Calculations with PBEsol, performed in VASP, are used to determine the biaxial strain in the (0001) plane at which ZrSiC2 (P6_3mc) attains a band gap of 0.83 eV, within 0.01 eV. The setting can take only the values 0, +1, +2 and +3 %, and no others are available for calculation.

At 0 %, the first run yields 0.78 eV.
The value from the first run was too low, and that run already used an extreme setting. So the search can only go one way. +1 % comes next and gives 0.83 eV.
The result 0.83 eV at +1 % meets the target, and the search ends after two runs.